## Which of the films with (110) faces has the wanted electron affinity

Goal: find among 9 films with (110) faces one with an electron affinity of 0.548 eV within 0.090 eV. Candidates are calculated one after another using PBEsol in CP2K 2026.2. Structures come from an earlier relaxation with PBE. The following table gives the band gap of each candidate. All values come from earlier calculations.

| candidate | crystal structure | film | band gap (eV) |
|---|---|---|---|
| InP(110) | zinc blende | 8.4 Å | 1.204 |
| In2AsP(110) | I-42d | 12.9 Å | 0.679 |
| InAlN2(110) | I-42d | 8.4 Å | 0.812 |
| SiO2(110) | C222_1 | 13.1 Å | 1.488 |
| CsH(110) | CsCl type | 10.9 Å | 2.261 |
| AgBiO2(110) | Pmc2_1 | 10.6 Å | 1.472 |
| MgZnCd2S2O2(110) | Amm2 | 8.7 Å | 1.169 |
| AgIO4(110) | I-42m | 14.7 Å | 0.352 |
| LiInTe2(110) | I-42d | 9.2 Å | 1.614 |

Earlier results for films with (110) faces show a trend. Those with a larger band gap mostly have a smaller electron affinity. This guides the choice of the next candidate. The first candidate is MgZnCd2S2O2(110). Its electron affinity comes out as 4.427 eV. The result is above the target. CsH(110) has a larger band gap (2.261 eV) and is tried next. It gives 0.534 eV. This is the crystal that was looked for. The search ends here.